To answer at which biaxial strain in the (010) plane the strain normal to the plane of TiAl2NiCu4 (Pmmm) reaches -1.524 % within 0.200 %, runs with r2SCAN in the unnamed code are carried out. Within this work, runs are possible at -2, -1, +1 and +2 % and at no other settings.

Starting at +1 %, the calculation gives -1.016 %. It is known that a crystal that is stretched in a plane usually gets thinner across it. With the present value too high, the next run therefore uses +2 %, which yields -1.888 %. No setting reaches the target. The neighbouring settings +1 % and +2 % give results on either side of -1.524 %, but neither lies within the tolerance. The closer of the two is +2 %, with -1.888 %. A straight line between the two results reaches the target at about +1.6 %.